This section follows a search for the biaxial strain in the (100) plane that brings the mean nearest-neighbour distance of ZnFeNiO4 (Imma) to 1.9262 Å, with a tolerance of 0.0005 Å, based on PBE runs in the unnamed code. Runs are available at -1, -0.5, 0, +0.5 and +1 % and at no other settings, which means the setting in question can only be one of these.

Starting at 0 %, the calculation gives 1.9234 Å.
It is known that stretching a crystal usually moves its atoms apart. With the current value too low, this pointed the search toward +0.5 %, and the run there gave 1.9260 Å.
The result is within the tolerance of the target, which concludes the search.